To find the biaxial strain in the (001) plane at which NiCu5 (C2/m) has a density of 8.954 g/cm³ (within 0.010 g/cm³), I ran a series of EAM calculations in LAMMPS. No settings other than -2.25, -1.5, -0.75 and 0 % can be used for the runs.

At -2.25 %, the calculation gives 9.139 g/cm³.

Because stretching a crystal usually lowers its density, and the current value is too high, the appropriate next step is -1.5 %. The run there gives 9.042 g/cm³.

A straight line through the last two runs reaches the target at about -0.82 %. The nearest available setting is -0.75 %, which gave 8.948 g/cm³.

This meets the target within the tolerance. The search is complete after three runs.